A search among crystals of space group Pm that contain sulfur for a chosen transverse speed of sound

Among 12 crystals of space group Pm that contain sulfur, which one has a transverse speed of sound of 1.91 km/s to within 0.03 km/s? We calculate the transverse speed of sound with PET-OMat-S in UPET, taking one candidate at a time.

As a starting point, earlier calculations supply the mean nearest-neighbour distance of each candidate, summarised below.

| candidate | mean nearest-neighbour distance (Å) |
|---|---|
| Mg4TeSe2S | 2.56 |
| Al2GaInSe2S4 | 2.35 |
| Zn6Te3Se2S | 2.50 |
| Cd4Te2SeS | 2.68 |
| MgZnCd2S4 | 2.44 |
| Cd3Ni3S4 | 2.31 |
| Zn2Cd2Te2SeS | 2.57 |
| ZrCu2PbS4 | 2.40 |
| MgHg3S4 | 2.54 |
| Cd3HgSe2S2 | 2.61 |
| Ge3PbTe2SeS | 2.71 |
| Nb2Mo2Se3S3 | 2.48 |

For crystals of space group Pm that contain sulfur, earlier results indicate that the transverse speed of sound is mostly lower where the mean nearest-neighbour distance is larger. The choice of candidates follows this trend.

The first candidate is MgZnCd2S4. Its transverse speed of sound is 2.31 km/s. Since the value is too high, we choose Zn2Cd2Te2SeS, which has a larger mean nearest-neighbour distance of 2.57 Å. The calculation yields 1.89 km/s. This crystal therefore meets the target of 1.91 km/s within the tolerance, and the search ends after two runs.